Nb (bcc): mean nearest-neighbour distance controlled by biaxial strain in the (001) plane

A series of r2SCAN calculations with the unnamed code was used to identify the biaxial strain in the (001) plane at which the mean nearest-neighbour distance of Nb (bcc) comes to 2.8784 Å, within 0.0009 Å. Calculations are available only at the following settings: 0, +0.8, +1.6 and +2.4 %.

The first setting, +1.6 %, gives a value of 2.8723 Å. It is known that stretching a crystal usually moves its atoms apart. As the value so far was too low, the search moved to +2.4 %, where the result was 2.8783 Å. The result is within the tolerance, so no further runs were required.